Aim: find which of 12 crystals that contain selenium has an effective hole mass of 0.73 mₑ, within 0.02 mₑ. The effective hole mass is calculated with HSE06 in the unnamed code, one candidate at a time. The crystal structures were relaxed beforehand with r2SCAN, a different method.

The candidates and their band gap, as known from earlier calculations, are as follows.

```json
[
  {"candidate": "MgPb2Te2Se (I4/mmm)", "band gap (eV)": 1.1},
  {"candidate": "BeAg2SnSe4 (I-4)", "band gap (eV)": 1.4},
  {"candidate": "GaPSe2S2 (C2)", "band gap (eV)": 2.8},
  {"candidate": "LaYSe3 (Pnma)", "band gap (eV)": 2.7},
  {"candidate": "Al4CdAs4Se (R3m)", "band gap (eV)": 2.3},
  {"candidate": "CdAg2GeSe4 (I-42m)", "band gap (eV)": 0.8},
  {"candidate": "IrSnSe (P2_1/c)", "band gap (eV)": 0.9},
  {"candidate": "CdAg2SiSe4 (I-42m)", "band gap (eV)": 1.4},
  {"candidate": "LaInSe3 (Pnma)", "band gap (eV)": 1.6},
  {"candidate": "MgAg2SnSe4 (I-42m)", "band gap (eV)": 1.0},
  {"candidate": "ScPSe2S2 (C2)", "band gap (eV)": 1.9},
  {"candidate": "CdCu2SiSeS3 (Cm)", "band gap (eV)": 2.1}
]
```

Earlier data on crystals that contain selenium: band gap and effective hole mass mostly rise together. So a larger band gap points to a larger effective hole mass. This guides the selection.

1. The first candidate, LaYSe3, gives 0.43 mₑ.
2. Below the target. Next candidate: GaPSe2S2, with a larger band gap of 2.8 eV. Result: 0.75 mₑ.

This is the crystal we were looking for. No further candidate is needed.